From a set of 10 crystals that contain gallium, a crystal with a band gap of 2.424 eV (tolerance 0.200 eV) is sought. The calculations are carried out with HSE06 in VASP 6.6.1, for one candidate at a time. The calculations start from structures that had already been relaxed at the PBE level. Each candidate is listed below with its previously known mean atomic mass.

| candidate | mean atomic mass (u) |
|---|---|
| Ga2InSbAs2 (P3m1) | 87.64 |
| GaAlP2 (P-4m2) | 39.66 |
| ScGaO3 (R-3) | 32.54 |
| Sc8AlGaN10 (R-3m) | 29.82 |
| Al4Ga3As7 (R3m) | 60.11 |
| Sc3GaN4 (Pm) | 32.58 |
| AlGaO3 (R3c) | 28.94 |
| Al3Ga2Sb2As2P (Cm) | 64.47 |
| Ga2AsP (P3m1) | 61.34 |
| Ga3BiP2 (I-4m2) | 80.02 |

Among crystals that contain gallium, earlier results indicate that a higher mean atomic mass mostly goes with a smaller band gap. The choice of candidates follows this trend.

The first candidate is Ga2AsP, whose band gap comes out as 1.528 eV. With the value too low, GaAlP2 is chosen next for its lower mean atomic mass of 39.66 u. The calculation returns 2.342 eV. The deviation from the target is within the tolerance, which identifies this crystal as the one sought.